At which share of Sb replaced by As does the Young's modulus of AlSb (zinc blende) come to 79.2 GPa, within 1.0 GPa? We find out with MACE-MPA-0 in MACE 0.3.16. Our data set gives results at 0, 25, 50, 75 and 100 % only.

We begin with 0 %. This gives 64.9 GPa.

With the first run placed at the extreme end of the range and its result too low, the search could only move in one direction. 25 % was therefore tried next, giving 69.0 GPa.

The direction is right, the step too short. At 75 % the result is 79.8 GPa.

We are within the tolerance now, and the search stops after three runs.

We interpolate between the runs. Exactly 79.2 GPa comes at about 72.2 %.